### Finding a crystal with a chosen Debye temperature among crystals of space group Pmmm

Among 12 crystals of space group Pmmm, one with a Debye temperature of 371.95 K (tolerance 8.00 K) is sought. Candidates are calculated one after the other with MACE-MPA-0 in MACE. The following table lists the mean nearest-neighbour distance of each candidate, taken from earlier calculations.

```
candidate,mean nearest-neighbour distance (Å)
HfNb3O8,2.0597
Hf4Ti2SiGeO16,1.9295
MnCoNiRu,2.5646
TiNb3O8,2.0230
Fe2NiPt,2.5431
Ti3NbN4,2.1221
ZrNb3O8,2.0554
BaSrCuO3,2.2013
ZrTaSiGe,2.6745
CoIrRuW,2.6634
Hf3NbN4,2.2236
ZrHfSiSnO8,1.9794
```

The choice of candidates is guided by earlier results for crystals of space group Pmmm, in which a larger mean nearest-neighbour distance mostly came with a lower Debye temperature.

1. The search begins with ZrHfSiSnO8. Its calculated Debye temperature is 555.88 K.
2. That is above the target, so we choose Fe2NiPt, whose mean nearest-neighbour distance of 2.5431 Å is larger. It gives 366.92 K.

Since this is within the tolerance of the target, no further crystals need to be examined.